We have 9 crystals of space group P-6m2, and we want to find one with a minimum direct gap of 1.51 eV, within 0.06 eV. The minimum direct gap is calculated with revTPSS in VASP, one candidate at a time. Before these calculations, the crystal structures had been relaxed with rev-vdW-DF2. The following table gives the mean atomic mass of each candidate. These values are known before the search begins.

```
candidate  mean atomic mass (u)
WMoO4                     57.30
AlBN2                     16.45
WMoTe4                   131.70
WMoS4                     68.01
ZnSnSeS                   73.78
WMoSe4                    99.28
MoTeSe                   100.84
BN                        12.41
WTeSe                    130.14
```

Earlier results for crystals of space group P-6m2 show that those with a higher mean atomic mass mostly have a smaller minimum direct gap. We can use this to guide our choice among the candidates.

The first candidate is WMoTe4. Its minimum direct gap comes out as 0.93 eV.

Too low, so next comes MoTeSe with a lower mean atomic mass of 100.84 u, giving 0.52 eV.

The result for MoTeSe moved away from the target, against the rule of thumb. So the mean atomic mass is not all that matters here. We continue the search. Since the value is too low, a crystal with a lower mean atomic mass is chosen next. This is WMoS4, with 68.01 u, and it gives 1.51 eV.

We can stop here: this crystal meets the target of 1.51 eV.